**How the lattice parameter b of Ta2O5 (Cmmm) responds to share of Ta replaced by Bi**

We seek the share of Ta replaced by Bi for which the lattice parameter b of Ta2O5 (Cmmm) equals 13.257 Å within 0.010 Å. The calculations are done with PBEsol using CP2K 2026.2. Only the settings 0, 8.33, 12.5 and 25 % were available for the runs.

A first calculation at 0 % returns 12.955 Å. Since the first setting lies at one end of the range, a result that is too low leaves only one side open. The search moves to 12.5 %. This run gives 13.102 Å. The last two runs suggest, on a straight line, a setting of about 25.7 %. The closest available choice is 25 %, which gives 13.251 Å. This value meets the target of 13.257 Å within the tolerance. The search is complete.